### Target Fermi velocity in crystals of space group P4mm that contain germanium

This search looks for a Fermi velocity of 5.02 ×10⁵ m/s, within 0.20 ×10⁵ m/s, among 8 crystals of space group P4mm that contain germanium. Each candidate is calculated in turn, using PBEsol in Quantum ESPRESSO.

For each candidate, the mean nearest-neighbour distance is known from earlier calculations. The table shows these values.

\begin{tabular}{lr}
\hline
candidate & mean nearest-neighbour distance (Å) \\
\hline
IrRuSiGe & 2.536 \\
CoPtSiGe & 2.403 \\
NiRuSiGe & 2.478 \\
ZnAlGe & 2.655 \\
PdPtGe2 & 2.523 \\
Pd2SiGe & 2.510 \\
NiPdGe2 & 2.451 \\
CoPdSiGe & 2.370 \\
\hline
\end{tabular}

Among crystals of space group P4mm that contain germanium, a larger mean nearest-neighbour distance mostly goes with a higher Fermi velocity. Earlier results show this, and the search uses it.

The first candidate is CoPtSiGe. Its Fermi velocity comes out as 2.98 ×10⁵ m/s. Below the target, so we move to a larger mean nearest-neighbour distance. NiRuSiGe has 2.478 Å and gives 4.94 ×10⁵ m/s. This crystal is the match. The search took two runs.